## Finding a wanted minimum direct gap among crystals of three elements

The aim is to find which of 11 crystals of three elements has a minimum direct gap of 4.882 eV, within 0.200 eV. The minimum direct gap is calculated with mBJ in VASP, one candidate at a time. All structures had first been relaxed using r2SCAN, and these calculations start from the relaxed geometries.

For all candidates, the mean atomic mass is available in advance, as shown below.

| candidate | structure | mean atomic mass (u) |
|---|---|---|
| ScAlO3 | R3m | 24.0 |
| Al5GaN6 | P3m1 | 24.1 |
| SrSnO3 | I4/mcm | 50.9 |
| Zr3Si3N8 | R3 | 33.6 |
| Al2TeSe4 | I4/m | 71.1 |
| Ga3In2N5 | R3m | 50.9 |
| TlBiSe2 | I4/mcm | 142.8 |
| SiGeO4 | P2_1/c | 27.5 |
| Sc2Si2O7 | Fd-3m | 23.5 |
| ZrSiC2 | R3m | 35.8 |
| GaIn2N3 | Imm2 | 56.9 |

Earlier results for crystals of three elements show that those with a higher mean atomic mass mostly have a smaller minimum direct gap. This guides the choice of candidates.

Starting with Ga3In2N5, the search obtains a minimum direct gap of 1.186 eV. Since the result is below the target, a crystal with a lower mean atomic mass is chosen next. This is ScAlO3, whose mean atomic mass is 24.0 u, and its result is 5.632 eV. A straight line through the last two results places the target at a mean atomic mass of about 28.5 u. Of the remaining candidates, SiGeO4 comes nearest, with 27.5 u, and it gives 4.887 eV. This is close enough to the target of 4.882 eV, and the search among the crystals ends here.